# Target longitudinal speed of sound in crystals of space group I4/mmm that contain cobalt

The search looks among 12 crystals of space group I4/mmm that contain cobalt for one with a longitudinal speed of sound of 4.6 km/s ± 0.1 km/s. Candidates are calculated one by one with MACE-MPA-0 in MACE.

Already available is the mean atomic mass of every candidate, as shown below.

<table>
<tr><th>candidate</th><th>mean atomic mass (u)</th></tr>
<tr><td>FeCo2Pd2</td><td>77.3</td></tr>
<tr><td>Al2CoNi2</td><td>46.1</td></tr>
<tr><td>Al8Co4Ni2PtRh</td><td>54.2</td></tr>
<tr><td>Mn2FeCo2</td><td>56.7</td></tr>
<tr><td>FeCo4</td><td>58.3</td></tr>
<tr><td>Co2NiCu</td><td>60.0</td></tr>
<tr><td>La2CoO4</td><td>57.2</td></tr>
<tr><td>Fe2CoNi</td><td>57.3</td></tr>
<tr><td>HfV2Co2</td><td>79.6</td></tr>
<tr><td>FeCo2Pt2</td><td>112.8</td></tr>
<tr><td>TaNb5Co4Cu2</td><td>84.0</td></tr>
<tr><td>Co4Pd</td><td>68.4</td></tr>
</table>

The search draws on a trend seen earlier for crystals of space group I4/mmm that contain cobalt: a higher mean atomic mass mostly comes with a lower longitudinal speed of sound.

We start with Al2CoNi2: 6.3 km/s.

To bring the value down, TaNb5Co4Cu2 is chosen for its higher mean atomic mass of 84.0 u. It yields 4.8 km/s.

Since the value is above the target, the next candidate has a higher mean atomic mass: FeCo2Pt2 at 112.8 u, giving 4.6 km/s.

The search ends with FeCo2Pt2, whose value of 4.6 km/s is within tolerance.